## Finding the biaxial strain in the (001) plane that gives HfGeO4 (Cmmm) a target maximum zone-centre phonon frequency without LO shift

For HfGeO4 (Cmmm), the biaxial strain in the (001) plane is varied until the maximum zone-centre phonon frequency without LO shift comes to 746.52 cm⁻¹ within 3.00 cm⁻¹. Runs use VASP 6.6.1 with PBEsol. Each run must use one of the following settings: 0, +1, +2 and +3 %.

Run 1 at 0 %: 799.93 cm⁻¹. The first run was made at an end of the range, and its value exceeds the target. This leaves settings on one side only, and +2 %, run next, gives 762.38 cm⁻¹. A straight line through the last two runs reaches the target at about +2.8 %. The nearest available setting, +3 %, gives 744.74 cm⁻¹. The tolerance is met, which completes the search after three runs.

All runs from the steps above are collected here in the order of execution.

\begin{tabular}{lr}
\hline
strain (\%) & max. phonon at Γ, no LO shift (cm⁻¹) \\
\hline
0 & 799.93 \\
2 & 762.38 \\
3 & 744.74 \\
\hline
\end{tabular}